## Finding the strain along [001] under uniaxial stress that gives GaInTeSe (P2/m) a chosen mean nearest-neighbour distance

Our question: at what strain along [001] under uniaxial stress does the mean nearest-neighbour distance of GaInTeSe (P2/m) reach 2.878 Å, within 0.001 Å? We answer it with r2SCAN calculations in VASP 6.6.1. Our choice is limited to -1.6, -0.8, 0, +0.8 and +1.6 %. Any other setting is outside what we can compute.

We start at 0 %. The result is 2.886 Å.

The result lies above the target. One run gives no direction, so we test +1.6 %. That gives 2.878 Å. That meets the tolerance. No further runs are needed.